LDA calculations in VASP are run one candidate at a time to find which of 12 bismuth-doped crystals has a change in volume per atom of 2.052 %, within 0.200 %. From earlier calculations, the distance to the site's neighbours is known for every candidate:

```
candidate   crystal structure                                                                defect  mean distance to neighbours (Å)
Cu4SeO                  P-43m                                            Bi-doped, cell of 24 atoms                             2.52
MoN                  P6_3/mmc                                            Bi-doped, cell of 32 atoms                             2.36
GeSn4Te4Se                 Cm                                            Bi-doped, cell of 30 atoms                             3.14
HfSeS                    P3m1  Bi-doped, +1.5% biaxial strain in the (0001) plane, cell of 27 atoms                             2.93
Zn2CdSe3                 P3m1                                            Bi-doped, cell of 24 atoms                             2.71
ZrTiPb2O6                P4mm                                            Bi-doped, cell of 40 atoms                             2.17
Ag2SiTeO6                  R3                                            Bi-doped, cell of 40 atoms                             2.30
MgZn3O4                  P3m1                                            Bi-doped, cell of 32 atoms                             2.21
Ba2LiOsO6               Fm-3m                                            Bi-doped, cell of 40 atoms                             2.09
Al2CdS4                spinel                                            Bi-doped, cell of 28 atoms                             2.62
BaLaAuSi3                Amm2                                            Bi-doped, cell of 24 atoms                             2.74
Si2Ge                    P3m1                                            Bi-doped, cell of 36 atoms                             2.63
```

For bismuth-doped crystals, earlier results indicate that the change in volume per atom is mostly smaller where the distance to the site's neighbours is larger, which informs the choice of candidate.

The first candidate is Bi-doped MoN, with a change in volume per atom of 3.811 %. Bi-doped Zn2CdSe3 follows, as its distance to the site's neighbours of 2.71 Å is larger and the last result was too high. The result is 2.048 %. That value lies within the tolerance, and the search among crystals ends here after two runs.